The question here is at which strain along [11-20] under uniaxial stress the volume per atom of TaNb4CrN6 (P3m1) reaches 10.33 Å³, within 0.01 Å³. We answer it with PBEsol calculations in VASP. The choice is limited to -0.8, 0, +0.8 and +1.6 %. Runs at other settings are not possible.

We start at 0 % and obtain 10.24 Å³. The result so far is too low, and stretching a crystal usually gives it more volume. On that basis the search continues with +0.8 %, which returns 10.29 Å³. The last two points, joined by a straight line, suggest about +1.44 %. We take the nearest available setting, +1.6 %, which gives 10.34 Å³. That is close enough to the target of 10.33 Å³, and the search stops after three runs.